At which biaxial strain in the (0001) plane does the mean nearest-neighbour distance of Hf3MoC4 (R-3m) come to 2.2851 Å, within 0.0020 Å? We answer this with PET-MAD-S 1.6 runs in UPET. We can run the calculations only at 0, +0.75, +1.5 and +2.25 %.

At 0 % the calculation returns 2.2630 Å. The current value is too low. Because stretching a crystal usually moves its atoms apart, the search continues with +1.5 % and gets 2.2809 Å. The trend is right but the step too small. We push on to +2.25 % and obtain 2.2897 Å. Between the neighbouring settings +1.5 % and +2.25 %, the result passes 2.2851 Å, but neither run lands within the tolerance. The closest setting is +1.5 % with 2.2809 Å. A linear estimate places the target at roughly +1.86 %.